The target is a minimum direct gap of 4.792 eV for Li5AuCl6 (R3), with a tolerance of 0.008 eV. Runs with PBE0@PBE in GPAW 26.7.0 are made at different values of the strain along [0001] under uniaxial stress until it is met. The geometries used here come from an earlier relaxation with PBE. Runs can be carried out at -1.2, 0, +1.2 and +2.4 %, and at no other setting.

At 0 %, the first calculation gives 4.739 eV. This value is too low. One run does not show which way to move, so a second run is made at -1.2 %. It gives 4.679 eV.

Fitting a straight line through the last two runs suggests about +1.1 %. At +1.2 %, the nearest available setting, the value is 4.793 eV. This result is within the tolerance. No further run is needed.